At what biaxial strain in the (111) plane does the strain normal to the plane of Ge (diamond) come to -0.533 %, within 0.100 %? To answer this, we carried out GFN1-xTB calculations with tblite 0.8.0. The setting can take only the values -1.6, -0.8, +0.8 and +1.6 %, and no other values were available for the calculations.

We started at +1.6 %, which gives -1.110 %. At this point the value is too low. It is known that a crystal that is stretched in a plane usually gets thinner across it. Following this, we chose -0.8 %, which gives 0.590 %. A straight line through the last two runs reaches the target at about +0.79 %. The nearest available setting is +0.8 %, which gives -0.572 %. With this, the target of -0.533 % is met within the tolerance, and the search is finished after three runs.